Finding a crystal with a set electron affinity among films that contain iodine

This search covers 13 films that contain iodine and looks for an electron affinity of 3.610 eV within 0.200 eV, using r2SCAN as implemented in VASP for one candidate after another. The following table collects the mean nearest-neighbour distance of the candidates from earlier calculations.

```
candidate      crystal structure                    film  mean nearest-neighbour distance (Å)
TlI(110)               CsCl type                  11.9 Å                               3.5252
La3SiI5(001)                 P-1                   9.1 Å                               3.0032
Cs2PtI6(111)               Fm-3m                   6.5 Å                               2.9772
CsICl2(10-10)               R-3m                   3.6 Å                               2.7532
BiSI(010)                   Pnma                   8.4 Å                               2.6822
CsBaI3(100)                 Pnma                   9.1 Å                               3.5045
Cs2SnI6(111)               Fm-3m                  20.0 Å                               3.1567
Rb2PtI6(111)               Fm-3m                   6.4 Å                               2.9362
Au4IN(100)                 I-4m2                   3.6 Å                               2.1199
SrZrPI(11-20)                R3m                   4.0 Å                               2.7309
NaIO4(001)                I4_1/a                   8.8 Å                               1.8868
RbI(001)                       –  8 Å, Rb at the surface                               3.6300
KI(001)                        –   8 Å, K at the surface                               3.4440
```

Among films that contain iodine, a larger mean nearest-neighbour distance mostly goes with a smaller electron affinity, according to earlier results. This tells us where to look first.

We start with KI(001), which gives 1.476 eV.

That is too low, so next we take a crystal with a smaller mean nearest-neighbour distance: BiSI(010), whose mean nearest-neighbour distance is 2.6822 Å. It gives 3.882 eV.

A linear estimate from the last two results points to a mean nearest-neighbour distance of about 2.7683 Å. The closest remaining candidate is CsICl2(10-10), at 2.7532 Å. It gives 3.617 eV.

With 3.617 eV, CsICl2(10-10) meets the target of 3.610 eV, so we stop here after three runs.